Among 10 crystals of three elements, the search looks for one with a maximum zone-centre phonon frequency without LO shift of 879.91 cm⁻¹ (within 10.00 cm⁻¹). Each candidate is calculated separately with PET-OMat-S+D3(BJ) in UPET 0.3.1. The search uses the mean atomic mass of each candidate, already known and given in this table.

| candidate | structure | mean atomic mass (u) |
|---|---|---|
| Au3SbS3 | R3c | 115.55 |
| CrAsO4 | Cmcm | 31.82 |
| TaGaCl8 | P2 | 53.43 |
| Ga2SeS | P-6m2 | 62.62 |
| Ca2BiI | P3m1 | 104.01 |
| Hg5Te4Se | I-4 | 159.23 |
| CuAsCl4 | C2/m | 46.71 |
| Sr3NCl3 | Pm-3m | 54.75 |
| Al2SeS | P-6m2 | 41.25 |
| In2TeSe | R3m | 109.05 |

Among crystals of three elements, earlier results suggest that the maximum zone-centre phonon frequency without LO shift mostly falls as the mean atomic mass rises. The search uses this to choose the next candidate.

The search begins with Sr3NCl3, which gives 242.89 cm⁻¹. The last result is too low, so a crystal with a lower mean atomic mass is next: CrAsO4, whose mean atomic mass is 31.82 u. It gives 876.46 cm⁻¹. This crystal fits the search, and no further candidates are needed.